Finding the thickness of a film with (010) faces that gives AlAuS3 (Cc) the wanted electron affinity

Goal: the thickness of a film with (010) faces that brings the electron affinity of AlAuS3 (Cc) to 5.1 eV, within 0.1 eV. Each run is a calculation with PBE in CP2K 2026.2. Before these calculations, all structures were relaxed with PBEsol. The calculations can be set up at 5.6, 11.3, 16.9 and 22.5 Å, and at no other settings.

The run at 11.3 Å comes out at 5.4 eV.

The result lies above the target, and the direction is not yet known. A run at 5.6 Å gives 5.1 eV.

With this result inside the tolerance, the search is complete after two runs.